Which strain along [1-100] under uniaxial stress puts the uniaxial stress of In8As7P (R3) at -0.9 GPa, within 0.1 GPa? Calculations with PBE in VASP 6.6.1 settle it. Runs are only available at -1.5, -0.75, +0.75 and +1.5 %.

First run at +0.75 %, result 0.5 GPa. Since more stretching needs more tensile stress and the value so far is too high, -1.5 % is the next setting to try. It gives -1.0 GPa. Close enough to -0.9 GPa, so that ends the search after two runs. Interpolated, the exact value -0.9 GPa falls at about -1.350 %.